**The ionisation energy of films that contain gallium and the search for a match**

The search covers 12 films that contain gallium. The goal is an ionisation energy of 5.739 eV, within 0.060 eV. One by one, candidates get a PBE+D3(BJ) calculation in CP2K 2026.2. A separate method, PBE, was used earlier to relax the crystal structures.

For each candidate, the band gap comes from earlier calculations. They are listed here.

```json
[
  {"candidate": "Al3Ga2Sb5(010)", "crystal structure": "Cm", "film": "4.4 Å", "band gap (eV)": 1.261},
  {"candidate": "Ga2AsN(11-20)", "crystal structure": "P3m1", "film": "7.3 Å", "band gap (eV)": 0.555},
  {"candidate": "Ga2CS(11-20)", "crystal structure": "R3m", "film": "7.0 Å", "band gap (eV)": 0.982},
  {"candidate": "GaIn4Sb5(11-20)", "crystal structure": "R3m", "film": "7.0 Å", "band gap (eV)": 0.298},
  {"candidate": "GaAlSb2(11-20)", "crystal structure": "R3m", "film": "4.4 Å", "band gap (eV)": 1.175},
  {"candidate": "Ga2O3(100)", "crystal structure": "C2/m", "film": "18.2 Å", "band gap (eV)": 1.938},
  {"candidate": "GaInO3(0001)", "crystal structure": "R-3", "film": "14.3 Å", "band gap (eV)": 1.544},
  {"candidate": "GaAlAs2(11-20)", "crystal structure": "R3m", "film": "8.1 Å", "band gap (eV)": 1.116},
  {"candidate": "GaInSb2(11-20)", "crystal structure": "R3m", "film": "9.1 Å", "band gap (eV)": 0.635},
  {"candidate": "Ga3AlAs4(010)", "crystal structure": "Cm", "film": "4.1 Å", "band gap (eV)": 1.873},
  {"candidate": "GaInAsN(11-20)", "crystal structure": "P3m1", "film": "7.6 Å", "band gap (eV)": 0.525},
  {"candidate": "Al4GaAs5(11-20)", "crystal structure": "R3m", "film": "6.1 Å", "band gap (eV)": 0.336}
]
```

The choice follows a trend seen in earlier results for films that contain gallium. In these crystals, the ionisation energy mostly rises with the band gap. A larger band gap usually means a higher ionisation energy.

The search begins with GaIn4Sb5(11-20). The calculation gives 4.602 eV. Too low. Al3Ga2Sb5(010) has a larger band gap, namely 1.261 eV, so it comes next. It gives 5.105 eV. The result is below the target. We turn to a crystal with a larger band gap: Ga3AlAs4(010), at 1.873 eV. Its result is 5.601 eV. That is too low. So the next crystal should have a larger band gap. We pick Ga2O3(100), with 1.938 eV. It gives 7.149 eV. So the search comes up empty. The wanted band gap should sit between 1.873 eV and 1.938 eV. That follows from the results so far and from the rule that guided the search. But none of the remaining candidates lies in that range. The closest was Ga3AlAs4(010), with 5.601 eV.